Calculations with AM05 in Quantum ESPRESSO are made one candidate at a time, to find which of 8 crystals of space group F-43m has a Fermi velocity of 9.765 ×10⁵ m/s, within 0.300 ×10⁵ m/s. Earlier calculations already give the mean nearest-neighbour distance of each candidate, as the table shows.

```
candidate,mean nearest-neighbour distance (Å)
NiCuAuSn,2.6903
TiInFeCo,2.5800
TiGaFeCo,2.4775
Li2AlPt,2.5950
Ag2HgSn,2.9616
Li2AlPd,2.6155
Na2HgSn,3.1366
NiCuAgSn,2.6782
```

Guided by earlier results for crystals of space group F-43m, the search relies on the finding that those with a larger mean nearest-neighbour distance mostly show a higher Fermi velocity.

A calculation for NiCuAuSn opens the search and yields 7.164 ×10⁵ m/s. Since the value is below the target, Ag2HgSn follows, its mean nearest-neighbour distance of 2.9616 Å being larger. It returns 9.939 ×10⁵ m/s. This is the crystal the search was looking for, found after two runs.